### Biaxial strain in the (001) plane as a means of fixing the density of HfO2 (P2_1/c)

This experiment determines, with MACE-MPA-0 in MACE, the biaxial strain in the (001) plane at which HfO2 (P2_1/c) has a density within 0.030 g/cm³ of 10.207 g/cm³. Only the settings -2.4, -1.2, 0, +1.2 and +2.4 % are available for the calculations.

At 0 % the first result is 9.913 g/cm³. At this stage the result is too low, and stretching a crystal usually lowers its density. Setting -1.2 % is therefore run next. It gives 10.048 g/cm³. The last two runs, joined by a straight line, place the target at about -2.6 %. At -2.4 %, the nearest setting available, the result is 10.189 g/cm³. That lies within the tolerance, and no further runs are needed.